At which share of Se replaced by S does the lattice parameter b of NbPtTe2Se2 (single layer) come to 6.075 Å, within 0.005 Å? We answer this with PBEsol calculations in VASP. Runs are possible only at 0, 50, 75 and 100 %.

The first result, at 100 %, is 6.046 Å. Since the first run, at an extreme setting, came out too low, settings on only one side are left. Next: 50 %, giving 6.073 Å. 6.073 Å at 50 % meets the target of 6.075 Å. Total: two runs.